Finding a target in-plane stress for Ba2NbInO6 (P4/mmm) by varying the biaxial strain in the (001) plane

Our question is simple to state: what biaxial strain in the (001) plane brings the in-plane stress of Ba2NbInO6 (P4/mmm) to 2.616 GPa, to within 0.300 GPa? Calculations with SevenNet-l3i5 in SevenNet will tell us. Runs are available at -1, -0.5, +0.5 and +1 % and at no other settings.

A first calculation at −0.5 % yields −1.440 GPa.

The result is too low, and more stretching needs more tensile stress. Following that, we choose +1 % for the next run and obtain 2.699 GPa.

This lies within the tolerance, so we are done.

Interpolated between the runs, the setting for exactly 2.616 GPa is about +0.970 %.